Which of 9 films that contain tellurium has an electron affinity of 3.87 eV, within 0.03 eV? The electron affinity is calculated with HSE06 in VASP 6.6.1, one candidate at a time. The structures used here had been relaxed with PBEsol in a previous step.

Values of the band gap for all candidates were available from earlier calculations and are collected below.

| candidate | crystal structure | film | band gap (eV) |
|---|---|---|---|
| LiScTe2(11-20) | R3m | 4.6 Å | 2.62 |
| Ge4SnTe2S3(11-20) | R3m | 4.0 Å | 1.64 |
| GeSnSb2Te5(010) | Cm | 12.2 Å | 0.95 |
| SnPb4TeSe4(11-20) | R3m | 4.3 Å | 1.85 |
| LaTeF(100) | P4/nmm | 4.3 Å | 2.91 |
| Zn3TeS2(10-10) | – | 10 Å, Te at the surface | 1.77 |
| Mg4TeSeS2(11-20) | P3m1 | 10.5 Å | 3.18 |
| ScInTeS(11-20) | – | 7 Å, Te at the surface | 1.40 |
| Ge4SnTe4S(11-20) | R3m | 4.2 Å | 1.12 |

Since earlier results for films that contain tellurium mostly pair a larger band gap with a smaller electron affinity, the candidates are chosen accordingly.

We start with Mg4TeSeS2(11-20), which gives 2.95 eV. The result falls short of the target. The next candidate therefore has a smaller band gap: Ge4SnTe4S(11-20) (1.12 eV), which gives 3.74 eV. This lies below the target. With its smaller band gap of 0.95 eV, GeSnSb2Te5(010) is calculated next and gives 3.88 eV. This crystal meets the target of 3.87 eV within the tolerance, and the search stops.